## Setting the strain along [110] under uniaxial stress for a given volume per atom of BeTe (zinc blende)

It is to be determined at which strain along [110] under uniaxial stress a volume per atom of 22.49 Å³ ± 0.03 Å³ is obtained for BeTe (zinc blende). PET-MAD-S 1.6 calculations are run in UPET for this. Runs can be performed at the following settings only: -2.4, -1.2, 0, +1.2 and +2.4 %.

The first run is made at 0 %, and 22.65 Å³ is obtained. Because stretching a crystal usually gives it more volume, a value that is too high indicates on which side the next setting should lie. The setting -2.4 % was taken and yielded 22.33 Å³. From a straight line through the last two results, the target is expected near -1.2 %. The run is made at -1.2 % and gives 22.49 Å³. With this, the target of 22.49 Å³ is met within the tolerance, and the search is ended.